Among 13 crystals that contain gallium, we want one whose minimum direct gap is 2.258 eV, within 0.070 eV. The minimum direct gap is calculated for each candidate in turn, with revPBE in GPAW. Structural relaxation was done separately and earlier, with PBE. For reference, the known values of mean atomic mass are:

```
candidate,structure,mean atomic mass (u)
GaInTeSe,C2,98
GaIn3O6,R3,51
Ga4AsP3,Cm,56
YAl2GaN4,P3m1,34
ZnGaS2Cl,P2/m,47
Al3Ga2As3P2,Imm2,51
Sc3GaO6,R3,30
Ga3InAs3P,Pmm2,72
YScAl2Ga4N8,I-4m2,36
AlGa4P5,Imm2,46
Ga3InAsP3,P3m1,61
GaInCu2O4,P-3m1,47
GaIn2P3,Imm2,65
```

The choice is guided by earlier results for crystals that contain gallium, where a higher mean atomic mass usually came with a smaller minimum direct gap. For the first candidate, Sc3GaO6, the minimum direct gap is 4.386 eV. That is too high, so we move to a crystal with a higher mean atomic mass: Ga3InAsP3, at 61 u. It gives 0.677 eV. Too low. Next is YScAl2Ga4N8, whose mean atomic mass is lower at 36 u, and it gives 2.246 eV. This is the crystal we were looking for, so the search stops after three runs.